Which of 13 crystals of space group Imm2 has a minimum direct gap of 2.653 eV, within 0.090 eV? The minimum direct gap is calculated with PBEsol in Quantum ESPRESSO, one candidate at a time. The formation energy of each candidate is known from earlier calculations and is listed below.

| candidate | formation energy (eV/atom) |
|---|---|
| TiSnPb2O6 | -1.9023 |
| Mg7SeS6 | -1.3881 |
| AlGa4As4P | -0.3558 |
| ScAlInAs3 | -0.4417 |
| In2BAsP2 | -0.0628 |
| SrTi2PbO6 | -2.8374 |
| MgZn4Se4S | -0.8008 |
| Al2InP3 | -0.4534 |
| Ga3In2As3P2 | -0.2645 |
| Al2InSbAs2 | -0.2512 |
| Al2BAs3 | -0.1714 |
| Sn2Pb4Bi2O13 | -1.2373 |
| AlIn2SbP2 | -0.1812 |

For crystals of space group Imm2, earlier results suggest that a higher formation energy usually comes with a smaller minimum direct gap, so the choice follows that trend.

1. We start with AlGa4As4P, which gives 0.888 eV.
2. The value is too low. Moving to a lower formation energy, we calculate TiSnPb2O6, whose formation energy is -1.9023 eV/atom, and obtain 2.597 eV.

With a result this close to 2.653 eV, this crystal is the one looked for, and the search is complete.